## Exercise: screening lanthanum-doped crystals that contain oxygen by change in volume per atom

Which of 12 lanthanum-doped crystals that contain oxygen has a change in volume per atom of 2.916 %, within 0.200 %? The change in volume per atom is calculated with PET-OMat-S in UPET, one candidate at a time.

The table below lists the distance to the site's neighbours for each candidate, taken from earlier calculations.

```
candidate   crystal structure                                                              defect  mean distance to neighbours (Å)
ZrO2                   rutile                                          La-doped, cell of 24 atoms                            2.354
ZrHf2TiO8                 I-4                                          La-doped, cell of 48 atoms                            2.354
MgHfTiO5                 C2/m                                          La-doped, cell of 48 atoms                            2.374
SrTiO3       cubic perovskite                                          La-doped, cell of 40 atoms                            2.738
MgZnO2                   P3m1  La-doped, −1% biaxial strain in the (0001) plane, cell of 36 atoms                            2.271
Ba2SiO4                  Pnma                                          La-doped, cell of 28 atoms                            2.358
TiO2                 I4_1/amd                                          La-doped, cell of 30 atoms                            2.304
Ba2H3NO6                P-62m                                          La-doped, cell of 24 atoms                            2.748
Ba3SrNb2O9              P-3m1                                          La-doped, cell of 30 atoms                            2.883
Ba2ZrPbO6               Fm-3m                                          La-doped, cell of 40 atoms                            2.901
Sr3HfTi2O9             P4/mmm                                          La-doped, cell of 30 atoms                            2.782
Sr2GeO4                  Ama2                                          La-doped, cell of 28 atoms                            2.293
```

Among lanthanum-doped crystals that contain oxygen, a larger distance to the site's neighbours mostly goes with a smaller change in volume per atom, according to earlier results. This helps us choose the next candidate. We start with La-doped Sr3HfTi2O9. The calculation gives 0.150 %. We are below the target, so we move to La-doped Ba2H3NO6, with a smaller distance to the site's neighbours of 2.748 Å. Its result is -6.637 %. The value for La-doped Ba2H3NO6 is further from the target than before. This shows that the distance to the site's neighbours alone does not fix the result, and the search continues. We are below the target, so we move to La-doped MgZnO2, with a smaller distance to the site's neighbours of 2.271 Å. Its result is 2.897 %. This is the crystal we were looking for, so the search ends after three runs.